For Ga2O3 (R-3c), I look for the strain along [11-20] under uniaxial stress at which the minimum direct gap comes to 2.901 eV, within 0.010 eV, using PBE+D3(BJ) in GPAW 26.7.0. These values use structures that I first relax with PBEsol. The available runs cover -2.4, -1.2, 0, +1.2 and +2.4 %, with nothing in between.

The first result, at 0 %, is 2.996 eV. That is too high, and one run does not tell me which way to go, so I make a second run at -1.2 %. It gives 3.000 eV. That step takes me further from the target. I go the other way to +2.4 % and get 2.793 eV. The target sits between what 0 % and +2.4 % give. I run +1.2 %, between them, which gives 2.903 eV. That is within the tolerance, and the search stops here.

I put all the runs described so far into the following table, in the order I made them.

| strain (%) | minimum direct gap (eV) |
|---|---|
| 0 | 2.996 |
| -1.2 | 3.000 |
| 2.4 | 2.793 |
| 1.2 | 2.903 |